We search among 13 crystals of three elements for one with a volume per atom of 31.548 Å³ within 0.900 Å³, computing one candidate at a time with optPBE-vdW in VASP. Each candidate comes with a known mean atomic mass, as listed here:

```
candidate	mean atomic mass (u)
ZrHfN2 (P6_3/mmc)	74.43
Ca3PbF8 (Pm-3m)	39.95
AlAuTe2 (I-42d)	119.79
Sn3Te2Se (P-3m1)	115.05
YCuO2 (R-3m)	46.11
Pb3Te2Se (P-3m1)	159.30
MgGeO3 (R-3)	28.99
TiNbN2 (R-3m)	42.20
LuCuO2 (R-3m)	67.63
ScAl3N4 (Amm2)	22.74
Ti3SeS5 (R3)	42.54
ZnCd2Se3 (I2_12_12_1)	87.85
La2BiTe (I4_1/amd)	153.60
```

Earlier results for crystals of three elements show that those with a higher mean atomic mass mostly have a larger volume per atom. This guides the choice of the next candidate. We begin with ScAl3N4 and find 12.080 Å³. To raise the result, we pick Sn3Te2Se, whose mean atomic mass is higher at 115.05 u. The calculation gives 31.829 Å³. That is within the tolerance, so the search has found its crystal.